Question: which of the 11 crystals of three elements reaches a band gap of 1.41 eV, within 0.20 eV? It is answered by calculating one candidate at a time with LAK in VASP. All structures come from an earlier relaxation with r2SCAN, a different method. The mean atomic mass of each candidate is already known:

| candidate | mean atomic mass (u) |
|---|---|
| ZrSi2O6 (C222) | 27.04 |
| Zn3CdO4 (Cm) | 46.57 |
| ZnIn2S4 (I-4) | 60.47 |
| AlIn3As4 (Cc) | 83.89 |
| TaNbO4 (Pmn2_1) | 56.31 |
| Cd5SeS4 (R3m) | 76.93 |
| AlGa4Sb5 (R3m) | 91.47 |
| Sr2AuP (Cmcm) | 100.80 |
| Ba2AuN (R3m) | 121.41 |
| KBrO3 (R3m) | 33.40 |
| Sc4InN5 (I4/m) | 36.47 |

To choose the next candidate, use the trend seen earlier for crystals of three elements: those with a higher mean atomic mass mostly have a smaller band gap.

Candidate one, AlGa4Sb5, has a band gap of 0.75 eV. That is too low, so a crystal with a lower mean atomic mass comes next: Cd5SeS4, with a mean atomic mass of 76.93 u. It gives 1.49 eV. Match found. The search is complete after two runs.